We have 10 films that contain zirconium and want the one whose electron affinity is 2.155 eV, give or take 0.100 eV. Using PBEsol in VASP 6.6.1, we compute the electron affinity candidate by candidate.

We start from known values. Earlier calculations give the following mean nearest-neighbour distances:

| candidate | crystal structure | film | mean nearest-neighbour distance (Å) |
|---|---|---|---|
| ZrTiO4(001) | P2/c | 10.2 Å | 1.93 |
| ZrHfSe4(100) | I-4m2 | 10.5 Å | 2.54 |
| ZrGeO4(010) | P2_1/c | 7.0 Å | 1.87 |
| Zr3Sn3Te2S10(110) | – | 8 Å, Te at the surface | 2.48 |
| ZrHfO4(010) | Pmmn | 5.4 Å | 2.06 |
| ZrZnO3(11-20) | R3c | 7.9 Å | 1.97 |
| Li2ZrN2(10-11) | P-3m1 | 5.0 Å | 2.05 |
| Ca2ZrSnS6(010) | P2_1/c | 10.5 Å | 2.51 |
| Sr2ZrHfO6(100) | I4/m | 11.5 Å | 2.11 |
| Zr3Sn3Se2S10(110) | – | 8 Å, Se at the surface | 2.46 |

Among films that contain zirconium, a larger mean nearest-neighbour distance mostly goes with a larger electron affinity, according to earlier results. That helps us pick the next candidate.

Our first calculation, for Ca2ZrSnS6(010), gives 5.162 eV.

Too high, so we move to a smaller mean nearest-neighbour distance and try Li2ZrN2(10-11) (2.05 Å), which gives 1.208 eV.

A linear estimate from the last two results points to a mean nearest-neighbour distance of roughly 2.16 Å. The closest remaining candidate is Sr2ZrHfO6(100), at 2.11 Å, which gives 2.135 eV.

That is within the tolerance, so the search is over.